## Finding the share of O replaced by N that gives Sc2SiGeO7 (Cm) a target gap between filled and empty levels

The question here is at which share of O replaced by N the gap between filled and empty levels of Sc2SiGeO7 (Cm) reaches 4.136 eV, within 0.200 eV, and we answer it with LDA calculations in SIESTA. Structure relaxation was done separately with r2SCAN before the calculations shown here. Only the settings 0, 4.76, 7.14 and 14.29 % are available for runs, so the search is limited to these.

The search begins at 7.14 %, where the value is 0.152 eV. This is too low, and a single run does not tell us which way to go, so a second run is made at 4.76 %. It gives 0.197 eV. The last step went the right way but not far enough, so the next run goes further, to 0 %. It gives 4.265 eV. The result is within the tolerance, which completes the search after three runs. An interpolation between the runs places the exact value of 4.136 eV at about 0.15 %.